The task is to find the strain along [001] under uniaxial stress at which the volume per atom of WMoN2 (Pmm2) reaches 9.86 Å³, within 0.01 Å³. Calculations with MACE-MPA-0 in MACE 0.3.16 answer this. Calculations are available only at -3.6, -2.4, -1.2 and 0 %.

The starting point is -3.6 %. There the value is 9.71 Å³. A result that is too low calls for a change of setting. The change is chosen because stretching a crystal usually gives it more volume. -1.2 % is taken next. It yields 9.81 Å³. By a straight line through the last two results, the target lies at about 0.0 %. Of the available settings, 0 % is nearest. It yields 9.86 Å³. The target of 9.86 Å³ is reached within the tolerance. The search ends after three runs.

All runs are collected in the following table. They appear in the order in which they were carried out.

```json
[
  {"strain (%)": -3.6, "volume per atom (Å³)": 9.71},
  {"strain (%)": -1.2, "volume per atom (Å³)": 9.81},
  {"strain (%)": 0, "volume per atom (Å³)": 9.86}
]
```